Runs with PET-MAD-S 1.6 in UPET search for the biaxial strain in the (010) plane that brings the density of Si3Ge3N8 (Pm) to 4.23 g/cm³, within 0.01 g/cm³. The available settings are -0.8, 0, +0.8 and +1.6 %, and nothing in between can be run.

A first calculation at 0 % returns 4.34 g/cm³. The value so far is too high. Since stretching a crystal usually lowers its density, the next setting is +1.6 %. It gives 4.23 g/cm³. This lies within the tolerance. Done in two runs.